### A target ionisation energy among films with (11-20) faces

This entry looks for an ionisation energy of 5.38 eV, to within 0.06 eV, among 9 films with (11-20) faces, calculating one candidate at a time with PBE in VASP. Mean nearest-neighbour distances for each candidate, from earlier calculations:

```json
[
  {"candidate": "SrMg2Bi2(11-20)", "crystal structure": "P-3m1", "film": "7.3 Å", "mean nearest-neighbour distance (Å)": 3.007},
  {"candidate": "AlGa2InAs4(11-20)", "crystal structure": "R3m", "film": "4.1 Å", "mean nearest-neighbour distance (Å)": 2.455},
  {"candidate": "MgSnAs2(11-20)", "crystal structure": "–", "film": "9 Å, As at the surface", "mean nearest-neighbour distance (Å)": 2.582},
  {"candidate": "MgZn3O4(11-20)", "crystal structure": "P3m1", "film": "4.9 Å", "mean nearest-neighbour distance (Å)": 1.922},
  {"candidate": "Al5As4P(11-20)", "crystal structure": "R3m", "film": "6.0 Å", "mean nearest-neighbour distance (Å)": 2.431},
  {"candidate": "Zn5SeS4(11-20)", "crystal structure": "R3m", "film": "7.8 Å", "mean nearest-neighbour distance (Å)": 2.313},
  {"candidate": "Zn3TeSeS(11-20)", "crystal structure": "P3m1", "film": "8.2 Å", "mean nearest-neighbour distance (Å)": 2.404},
  {"candidate": "RbLuSe2(11-20)", "crystal structure": "R-3m", "film": "8.3 Å", "mean nearest-neighbour distance (Å)": 2.900},
  {"candidate": "AlAs(11-20)", "crystal structure": "wurtzite", "film": "16.2 Å", "mean nearest-neighbour distance (Å)": 2.461}
]
```

Within films with (11-20) faces, earlier results mostly pair a larger mean nearest-neighbour distance with a lower ionisation energy. The selection follows this.

Zn5SeS4(11-20) is calculated first and gives 5.99 eV.

The result lies above the target, so the search moves to a larger mean nearest-neighbour distance. MgSnAs2(11-20), at 2.582 Å, gives 5.08 eV.

A linear estimate from the last two results places the target near a mean nearest-neighbour distance of 2.493 Å. The closest remaining candidate is AlAs(11-20) (2.461 Å), which gives 5.31 eV.

The linear estimate from the last two results is a mean nearest-neighbour distance of about 2.424 Å. Of the crystals left, Al5As4P(11-20), at 2.431 Å, is nearest, and it gives 5.39 eV.

Found it. This crystal meets the tolerance after four runs.